# Searching crystals of four elements for a target elastic constant C11

Among 12 crystals of four elements, I wanted one with an elastic constant C11 of 128.0 GPa, to within 3.0 GPa. The elastic constant C11 was calculated with rVV10 in the unnamed code for one candidate at a time. For each candidate, the formation energy from earlier calculations is as follows.

| candidate | structure | formation energy (eV/atom) |
|---|---|---|
| GeSnSe2S2 | P3m1 | -0.255 |
| SrAlSiH | P3m1 | -0.470 |
| InGe2SbS5 | P3m1 | -0.456 |
| NiIClO8 | R3 | -0.162 |
| Mo4Te3Se3S2 | P3m1 | -0.487 |
| La2SeCl2F2 | R-3m | -3.165 |
| PbAs2Te2S2 | R-3m | -0.248 |
| NbFeTe2Se2 | P-6m2 | -0.217 |
| GaAsP2Se6 | R3 | -0.087 |
| ZrWTe2S2 | P-6m2 | -0.614 |
| Sc2GeSb2Te7 | P3m1 | -0.553 |
| GeSnSeS3 | P3m1 | -0.322 |

Earlier results for crystals of four elements show that those with a higher formation energy mostly have a lower elastic constant C11. I used this to guide the choice.

1. The search starts at NbFeTe2Se2, whose elastic constant C11 is 79.2 GPa.
2. To bring the value up I chose ZrWTe2S2, with a lower formation energy (-0.614 eV/atom). It gives 80.1 GPa.
3. Too low. I moved to La2SeCl2F2, whose formation energy is lower at -3.165 eV/atom, and got 126.7 GPa.

This is the crystal I was looking for, so the search ends here.